Goal: pick, from 13 crystals that contain boron, a crystal with a Debye temperature of 472.2 K within 30.0 K. The Debye temperature comes from r2SCAN runs in the unnamed plane-wave code, one candidate at a time.

We already know the mean nearest-neighbour distance of each candidate from earlier calculations, listed here.

```
candidate,mean nearest-neighbour distance (Å)
LuB2 (P6/mmm),2.12
Ni2BC (C2/m),1.77
Ta2VB6 (R-3m),1.96
AlInBSb3 (Imm2),2.55
GaAg2BTe4 (I-4),2.46
AlGaBAs3 (P3m1),2.27
BaB6 (Pm-3m),1.95
GaAg2BSe4 (I-4),2.27
WB (I4_1/amd),2.10
TiB (I4_1/amd),2.10
AlB2SbAs2 (P3m1),2.21
ZrNbB4 (P6/mmm),2.04
Sc2AlBP4 (Cm),2.23
```

The choice draws on earlier results for crystals that contain boron: where the mean nearest-neighbour distance is larger, the Debye temperature is mostly lower.

The search begins with AlInBSb3. Its Debye temperature comes out at 275.2 K.

Too low. The next choice is GaAg2BTe4, with a smaller mean nearest-neighbour distance of 2.46 Å, and it returns 203.1 K.

The value for GaAg2BTe4 goes the wrong way despite its mean nearest-neighbour distance. The rule of thumb has limits, and the search carries on. To raise the value, we pick a crystal with a smaller mean nearest-neighbour distance, Sc2AlBP4 at 2.23 Å. It gives 369.9 K.

That is too low, so the next candidate has a smaller mean nearest-neighbour distance: LuB2, at 2.12 Å. It gives 632.1 K.

A straight line through the last two results puts the target at a mean nearest-neighbour distance of about 2.19 Å. The closest remaining candidate is AlB2SbAs2, at 2.21 Å, and it gives 481.1 K.

This crystal satisfies the target of 472.2 K within the tolerance, and the search closes after five runs.